The goal is the biaxial strain in the (0001) plane at which Bi2S3 (R-3m) has a band gap of 0.591 eV, to within 0.010 eV. Runs use LDA in FLEUR MaX-R8.1. Structures come from an earlier relaxation with r2SCAN+D3(BJ). Settings available for runs: -1.5, -0.75, 0, +0.75 and +1.5 %. Intermediate values are not covered.

A first run at +1.5 % yields 0.500 eV. Since the first run already sat at the end of the range and fell short of the target, only settings on one side are left. Next is 0 %: 0.597 eV. With this result inside the tolerance, the search is complete.